This section describes how I searched for the biaxial strain in its plane at which the film height of ReMoS4 (single layer) equals 3.235 Å within 0.010 Å, with calculations at the LDA level in the unnamed code. Only -3, -1.5, 0, +1.5 and +3 % can be used as settings.

A first run at 0 % results in 3.289 Å.

Because the result is too high and a single point gives no direction, the next run was at −1.5 %. It yields 3.332 Å.

A linear estimate from the last two points gives about +1.9 %, so I chose the nearest available setting, +1.5 %. This yields 3.231 Å.

That is close enough to the target of 3.235 Å, and no further runs were needed.